Here is our question. At which strain along [001] under uniaxial stress does the band gap of GaAlN2 (P4/mmm) reach 0.95 eV, within 0.01 eV? We answer it with PW91 calculations in PySCF. All structures had been relaxed in advance. That relaxation used PBE, a different method. Only the following settings can be chosen for a run: -3, -2, -1 and 0 %.

Let us start with -2 %. The result is 0.90 eV. The target is higher than this. With only one run, the direction is unknown. So we also calculate at -1 %, which yields 0.86 eV. Draw a straight line through the last two runs. It reaches the target at about -3.2 %. The nearest available setting is -3 %, which gives 0.95 eV. That is what we wanted. The target of 0.95 eV is reached within the tolerance, and the search ends after three runs.